Among 10 crystals that contain tin, one with a volume per atom of 28.36 Å³ within 0.50 Å³ is the goal. We compute the volume per atom candidate by candidate with PBE in GPAW.

The following table gives the known mean atomic mass of all candidates.

| candidate | structure | mean atomic mass (u) |
|---|---|---|
| Si3Ge3SnC | R3m | 54.1 |
| CsSnPbI5 | Fmmm | 136.7 |
| Ba3ZrHfSnO9 | Amm2 | 63.0 |
| GeSn3C2 | C222_1 | 75.5 |
| CdSnS3 | R-3 | 65.5 |
| HgSnTeSe | P4/mmm | 131.5 |
| MoSnPbC | P3m1 | 108.5 |
| SiSnC2 | Imm2 | 42.7 |
| SiSn3O8 | C2/m | 42.7 |
| Sc3Mn3Sn2 | P-6m2 | 67.1 |

The choice follows a trend from earlier results for crystals that contain tin: those with a higher mean atomic mass mostly have a larger volume per atom.

1. For the first candidate, CdSnS3, the calculation gives 22.86 Å³.
2. That is too low, so the next candidate has a higher mean atomic mass: GeSn3C2, at 75.5 u. It gives 20.13 Å³.
3. The result for GeSn3C2 runs against the rule of thumb and moves away from the target. Since the mean atomic mass is not the whole story, the search carries on. To raise the result, the next candidate is MoSnPbC, whose mean atomic mass of 108.5 u is higher. It gives 21.36 Å³.
4. Since the value is too low, the search moves to CsSnPbI5, whose mean atomic mass is higher at 136.7 u. Its result is 44.50 Å³.
5. Since the value is too high, the search moves to HgSnTeSe, whose mean atomic mass is lower at 131.5 u. Its result is 28.40 Å³.

With this result, the search has found the crystal it looks for.